## Finding the pressure that gives PrO2 (fluorite) the wanted lattice parameter a

This section looks for the pressure that brings the lattice parameter a of PrO2 (fluorite) to 5.352 Å within 0.004 Å. Each run is an MS2 calculation in VASP. Calculations are limited to this set: 0, 2, 4, 6 and 8 GPa.

We start at 0 GPa and get 5.396 Å. It helps to remember that pressure usually shortens the lattice parameters. Our value is too high, so 4 GPa is the next setting on the right side, and it gives 5.353 Å. The result lies within the tolerance, which completes the search.